## Looking through crystals of space group Cm for a given band gap

I am looking for a crystal among 12 crystals of space group Cm whose band gap is 0.5 eV, within 0.1 eV. Each candidate is calculated in turn with PBE in SIESTA. The structures used here come from earlier relaxations with PBEsol.

The candidates and their known mean atomic masses are:

```
candidate    mean atomic mass (u)
YSc2In3N6                   50.61
Y2AlGaAs4                   71.78
In3Au2PdSn6                129.76
Y2ZrHfO7                    50.87
Ti4SN4O                     29.56
LaScTa2O8                   56.15
Hf2Si3GeN8                  44.71
Y3AlSi6N8O6                 27.93
GaInSbP                     84.32
Ge4Te2SeS                   82.09
Mn2PCl                      44.08
NiPtRu2                    113.98
```

For crystals of space group Cm, earlier results suggest that a higher mean atomic mass mostly goes with a smaller band gap, and the choice of candidates follows this.

First candidate: Y2ZrHfO7, with a band gap of 4.6 eV.

Since the value is too high, a higher mean atomic mass is needed. In3Au2PdSn6 has 129.76 u and gives 0.0 eV.

A linear estimate from the last two results gives a mean atomic mass of about 121.18 u. The closest remaining candidate is NiPtRu2 (113.98 u). Its result is 0.0 eV.

The result is below the target. I turn to a crystal with a lower mean atomic mass, GaInSbP (84.32 u), which gives 0.4 eV.

So this is the crystal that fits the target of 0.5 eV. The search ends after four runs.